Searching among crystals that contain tungsten for a target transverse speed of sound

To find which of 10 crystals that contain tungsten reaches a transverse speed of sound of 2.7 km/s within 0.1 km/s, the candidates are calculated one by one with PET-OMat-S in UPET.

Listed below is the mean atomic mass of each candidate, which is already known.

| candidate | mean atomic mass (u) |
|---|---|
| Ta2Nb2WSi5 (R-3m) | 87.20 |
| Cr2WMoN4 (P3m1) | 54.98 |
| Re3W (P4/mmm) | 185.62 |
| WMoSi2Ge2 (C2/m) | 80.20 |
| TaW5 (Cmmm) | 183.36 |
| PtIrWMo (Pmm2) | 166.77 |
| FeW3 (R-3m) | 151.84 |
| TiRu2W (P4/mmm) | 108.46 |
| WMoGe (R3m) | 117.47 |
| Ta2W2Mo (Cm) | 165.11 |

The choice of the next candidate draws on earlier results for crystals that contain tungsten: there, a higher mean atomic mass mostly accompanies a lower transverse speed of sound. The first candidate is Cr2WMoN4, with a transverse speed of sound of 4.4 km/s. Next comes FeW3, chosen for its higher mean atomic mass of 151.84 u because the last result was too high, and it yields 2.6 km/s. With this result inside the tolerance, the search among crystals ends after two runs.